The question was at which strain along [100] under uniaxial stress the mean nearest-neighbour distance of GaAlP2 (P-4m2) would come to 2.3847 Å, with a tolerance of 0.0004 Å. Calculations with PBE in VASP 6.6.1 were used to answer it. Calculations were possible only at -1.5, -0.75, 0, +0.75 and +1.5 %, so the search was restricted to these settings.

The first run, at −1.5 %, gave 2.3726 Å. The next setting followed from physics: stretching a crystal usually moves its atoms apart. As the value was too low, we ran −0.75 %, which gave 2.3778 Å. A straight line through the last two runs reached the target at about +0.25 %. The nearest available setting was 0 %, which gave 2.3822 Å. A linear estimate from the last two runs put the target at about +0.43 %, so we ran at +0.75 %, the closest setting available. It gave 2.3838 Å. From the last two runs, a linear estimate placed the target near +1.17 %. We used the closest available setting, +1.5 %, and obtained 2.3849 Å. The value fell within the tolerance around the target of 2.3847 Å, which ended the search.